The target is an ionisation energy of 4.839 eV (within 0.020 eV) for GeSn (Pmma). Calculations with PBEsol in VASP 6.6.1 locate the required thickness of a hydrogen-capped film with (100) faces. We considered exclusively the values 4.3, 6.5, 8.6 and 10.8 Å.

A first calculation at 10.8 Å returns 4.356 eV. Starting from the outermost setting produced a result that was too low. This leaves one side of the range, and 8.6 Å is tried next, giving 4.424 eV.

Moving further in the same direction, we run at 4.3 Å and obtain 4.852 eV. This value is within the tolerance, and the search stops here after three runs.